Calculations with PBEsol in the unnamed plane-wave code are used to find which of 12 crystals that contain silicon has a minimum direct gap of 4.818 eV. Candidates are taken one by one, and a deviation of up to 0.100 eV is accepted.

For each candidate, the formation energy is already known from previous calculations. The table lists these values.

```
candidate	structure	formation energy (eV/atom)
SiGe2SnO8	Immm	-1.93
SiCN2	Pmn2_1	-0.11
SiGe2SnO8	P3m1	-1.76
Y2Si2S7	C2/m	-1.20
SiSn2CO8	P3m1	-1.45
Lu2Si2O7	C2/m	-3.27
Si3GeO8	C2/m	-2.51
HfSi4GeN8	Pm	-0.99
Ca2SiO4	P2_1/c	-3.14
ZnAg2SiSe4	I-4	-0.35
SiO2	P4_12_12	-2.85
BeAl2SiP4	I-42m	-0.45
```

Previous results for crystals that contain silicon suggest a link: a higher formation energy mostly comes with a smaller minimum direct gap. The choice of candidates follows this.

The search starts with ZnAg2SiSe4, which gives 0.780 eV.

Too low. The search moves to a lower formation energy and takes Ca2SiO4 (−3.14 eV/atom). Its result is 4.805 eV.

That settles it: this is the crystal that was looked for.